Among 8 silicon vacancies in crystals that contain germanium, one is sought whose defect formation energy is 3.671 eV, within 0.050 eV. Each candidate is calculated in turn, using r2SCAN in VASP 6.6.1. The table below lists the outward shift of the neighbours of each candidate. These values come from earlier calculations.

| candidate | crystal structure | defect | mean outward shift of neighbours (Å) |
|---|---|---|---|
| Si5GeN8 | Cc | Si vacancy (site 3 of 5), cell of 27 atoms | 0.363 |
| W3MoSi7Ge | Pm | Si vacancy (site 6 of 7), cell of 23 atoms | −0.018 |
| SiGe | I-4m2 | Si vacancy (next to 2 Ge and 2 Si), cell of 29 atoms | −0.207 |
| Si14GeSn | P-42m | Si vacancy (site 4 of 5), cell of 31 atoms | −0.364 |
| Si7Ge | Pm | Si vacancy (site 3 of 7), cell of 31 atoms | −0.144 |
| Si9Ge | Cm | Si vacancy (site 9 of 9), cell of 29 atoms | −0.133 |
| Si4GeSnC4 | P3m1 | Si vacancy (site 3 of 4), cell of 29 atoms | 0.420 |
| Si3Ge | P3m1 | Si vacancy (next to 3 Ge and 1 Si), cell of 35 atoms | −0.126 |

The choice is guided by earlier results. For silicon vacancies in crystals that contain germanium, those with a larger outward shift of the neighbours mostly show a higher defect formation energy.

The search begins with the Si vacancy in Si9Ge, which gives 3.942 eV. The result is too high. The next candidate is the Si vacancy in SiGe, with a smaller outward shift of the neighbours of −0.207 Å. It gives 3.552 eV. A straight line through the last two results puts the target at an outward shift of the neighbours of about −0.184 Å. Of the candidates left, the Si vacancy in Si7Ge comes nearest, at −0.144 Å. It gives 3.706 eV. This crystal is the one sought. The search took three runs.